The aim is to find, among 10 crystals that contain phosphorus, a crystal whose volume per atom is 23.68 Å³ to within 0.60 Å³. Each candidate is calculated in turn with PBE using VASP. Below are the candidates together with their mean atomic mass, which is known already.

\begin{tabular}{lrr}
\hline
candidate & structure & mean atomic mass (u) \\
\hline
InCoAu2P7 & P2\_1/m & 71 \\
InBBiP & Pmm2 & 91 \\
AlGa4PN4 & Imm2 & 39 \\
SnSb2P2I2 & R3m & 97 \\
CoBPC12 & Ima2 & 16 \\
AlGa2AsP2 & P3m1 & 51 \\
Zn2PbBiP & P4mm & 116 \\
Sb4P3Cl3 & Cm & 69 \\
ZrHfCoP & Pm & 90 \\
Pr2Ni7P4 & Pmn2\_1 & 63 \\
\hline
\end{tabular}

For crystals that contain phosphorus, earlier results show that the volume per atom is mostly larger where the mean atomic mass is higher, so the search follows that trend. Pr2Ni7P4 was calculated first and gives a volume per atom of 14.07 Å³. The result is too low, so a crystal whose mean atomic mass is higher comes next. That is SnSb2P2I2 (97 u), which gives 29.01 Å³. The last two results, joined by a straight line, suggest a mean atomic mass of about 85 u. That makes ZrHfCoP the next choice, with 90 u, and it returns 16.43 Å³. Following a linear estimate based on the last two results, a mean atomic mass near 94 u should hit the target. Among the candidates left, InBBiP (91 u) is nearest and gives 23.39 Å³. This is the crystal we were looking for, so the search stops here.